I search 13 crystals that contain zirconium for an effective hole mass of 1.3 mₑ, within 0.1 mₑ, calculating each candidate in turn with r2SCAN in VASP. The table gives the minimum direct gap of each candidate, taken from earlier calculations.

```
candidate      structure  minimum direct gap (eV)
CaZrAl2O6         P4/mmm                    2.849
ZrRhAs      half-Heusler                    1.657
ZrSiO4          I4_1/amd                    5.460
Zr3SnPb2O9         P-3m1                    2.629
Zr2SiSnO8           Pmmm                    2.177
LuZrNO2             Pmma                    1.664
Zr2TiPb3O9          Amm2                    3.250
ZrSn2PbO6          Fm-3m                    2.153
Zr2HfPb3S9          P3m1                    1.246
ZrSi2GeO8             Pm                    2.046
ZrHf3O8            P-43m                    4.931
LiZrTiBiO6            Cm                    3.500
SrCaZr2O6           Cmmm                    3.912
```

The choice follows what earlier results show for crystals that contain zirconium, namely that the effective hole mass tends to rise with the minimum direct gap.

For Zr2TiPb3O9, the first candidate, the effective hole mass comes out as 0.6 mₑ. Below the target. A crystal with a larger minimum direct gap comes next, ZrHf3O8 with 4.931 eV, giving 1.3 mₑ. With this crystal the search is complete after two runs.